To find the biaxial strain in the (0001) plane that brings the minimum direct gap of K2TaNbO6 (R3m) to 3.991 eV (tolerance 0.020 eV), we ran a series of HSE06 calculations in VASP. Each structure had been relaxed with PBE before the present calculations. Within this study, runs can be made at 0, +1.5, +3 and +4.5 % and at no other setting.

Our initial setting of 0 % gives 3.538 eV. +1.5 % was tried next, because the first run, made at the end of the range of settings, gave a value that was too low and left candidates on one side only. It gave 3.684 eV. From a straight line through the two most recent points, the target lies at roughly +4.7 %. At +4.5 %, the closest setting available, we obtain 4.001 eV. The result agrees with the target of 3.991 eV within the tolerance, so the search stopped here.